For YScAl2O6 (P-3m1), the biaxial strain in the (10-10) plane is varied until the calculated mean nearest-neighbour distance equals 1.904 Å within 0.003 Å. All runs use PBEsol in GPAW. Calculations are available only at the following settings: -2.4, -1.2, 0, +1.2 and +2.4 %.

An initial run is made at 0 % and gives 1.926 Å. At this stage the result is too high. It is known that stretching a crystal usually moves its atoms apart. The search therefore moves to −1.2 %, where the value is 1.912 Å.

A linear estimate from the last two runs places the target near −1.9 %. The run is therefore made at −2.4 %, the closest available setting, and gives 1.899 Å. No setting is found. The target of 1.904 Å falls between the results of −2.4 % and −1.2 %, which are adjacent settings, and neither is within the tolerance. The result for −2.4 %, 1.899 Å, is the closer of the two. Linear interpolation gives about −1.9 % as the setting that would meet the target.